Crystals that contain rubidium: screening by formation energy

Which of 11 crystals that contain rubidium has a formation energy of -0.394 eV/atom, within 0.070 eV/atom? To answer this, the formation energy is computed for each candidate in turn, with r2SCAN in VASP 6.6.1.

The candidates and their known mean atomic mass are listed below.

```
candidate     structure  mean atomic mass (u)
RbCdHCO3          P-6m2                 36.98
RbAlC2O6            R-3                 23.25
Cs2Rb2Au7Sn2        R3m                157.92
RbBSe3           P2_1/c                 66.64
RbHf2AlO6        P4/mmm                 56.54
RbCdP            P4/nmm                 76.28
RbAsO2             Pbcm                 48.10
RbKTiCl6          F-43m                 42.79
CsRbPdBr3Cl3         C2                 74.54
RbKS             P4/nmm                 52.21
Rb6Br4O            R-3c                 77.13
```

Previous results for crystals that contain rubidium show mean atomic mass and formation energy rising together in most cases, those with a higher mean atomic mass having a higher formation energy. This was used to direct the search.

RbKTiCl6 is calculated first and gives -2.088 eV/atom. The value falls short of the target. The next candidate therefore has a higher mean atomic mass: Rb6Br4O, at 77.13 u, which gives -1.837 eV/atom. Since the result is too low, Cs2Rb2Au7Sn2 is chosen next for its higher mean atomic mass of 157.92 u. Its calculated value is -0.412 eV/atom. Its value lies within the tolerance, and it is thus the crystal sought.